The question here is which biaxial strain in the (001) plane gives NbAs (I4_1md) a strain normal to the plane of 4.59 %, within 0.40 %. We calculate the strain normal to the plane with CHGNet 0.3.0, using the chgnet package. We can only run the calculations at -2.4, -1.2, +1.2 and +2.4 %.

At -1.2 %, our first run yields 2.34 %.

The current value is too low, and a crystal that is stretched in a plane usually gets thinner across it. The next setting is therefore -2.4 %. It returns 4.55 %.

At -2.4 % we obtain 4.55 %, which matches the target of 4.59 % within the tolerance, after two runs in total.